# Screening crystals of space group Amm2 for a target mean nearest-neighbour distance

Among 12 crystals of space group Amm2, which one has a mean nearest-neighbour distance of 1.5980 Å? The tolerance is 0.0300 Å. Candidates are calculated one after another with MACE-MPA-0 in MACE.

For every candidate, the mean atomic mass is known in advance. It is listed below.

| candidate | mean atomic mass (u) |
|---|---|
| LaHfCoAu | 143.33 |
| CoAgC2 | 47.71 |
| Ta2Co5Ir | 106.10 |
| Ga3InSb3As | 95.52 |
| Ta3CN2 | 97.15 |
| YTi2CoH6 | 24.96 |
| ScBi3S2O4 | 80.00 |
| Ta2WCN2 | 97.63 |
| HfWSi4 | 79.11 |
| AlFeBi2O6 | 59.68 |
| NaBO2 | 16.45 |
| SrTi2PbO6 | 48.65 |

Earlier results indicate a rule for crystals of space group Amm2. Those with a higher mean atomic mass mostly show a larger mean nearest-neighbour distance. The search relies on this rule.

The search begins with CoAgC2, which gives a mean nearest-neighbour distance of 1.7522 Å. This is too high. A crystal with a lower mean atomic mass is next: YTi2CoH6, with 24.96 u. It gives 1.8257 Å. Against the trend, YTi2CoH6 gives a result further from the target. The search goes on, with mean atomic mass as a guide but not a rule. With the result too high, NaBO2 came next because of its lower mean atomic mass (16.45 u). It gave 1.6064 Å. This crystal fulfils the target of 1.5980 Å. The search is complete.